## Matching a target density within crystals of the Cu3Au type

Among 13 crystals of the Cu3Au type, we searched for one with a density of 6.600 g/cm³, within 0.300 g/cm³, calculating the density with PBEsol in the unnamed plane-wave code for one candidate at a time. The table below gives the known mean atomic mass of each candidate.

| candidate | mean atomic mass (u) |
|---|---|
| Ti3Al | 42.65 |
| NdGa3 | 88.35 |
| AgAu3 | 174.69 |
| Ni3Si | 51.04 |
| AgMo3 | 98.93 |
| LiFe3 | 43.62 |
| ScZr3 | 79.66 |
| Cd3Cu | 100.19 |
| LiAl3 | 21.97 |
| Mn3Fe | 55.16 |
| Cu3Pt | 96.43 |
| MgIn3 | 92.19 |
| Rh3Ru | 102.45 |

Candidates were chosen according to earlier findings for crystals of the Cu3Au type, in which a higher mean atomic mass mostly accompanied a higher density.

The first candidate was Cu3Pt, with a calculated density of 12.986 g/cm³. Since the value exceeded the target, the next candidate was chosen with a lower mean atomic mass. The calculation for Ti3Al (42.65 u) yielded 4.411 g/cm³. A linear estimate based on the last two results gave a mean atomic mass of about 56.38 u. The candidate Mn3Fe, with 55.16 u, was closest and resulted in 8.910 g/cm³. Drawing a straight line through the last two results gave an estimated mean atomic mass of about 48.74 u. The closest remaining candidate was Ni3Si, with 51.04 u, which gave 8.177 g/cm³. The value lay above the target, and the search moved to a lower mean atomic mass. The candidate LiFe3, with a mean atomic mass of 43.62 u, gave 6.838 g/cm³. This crystal was accordingly the one sought, and no further candidates were examined after five runs.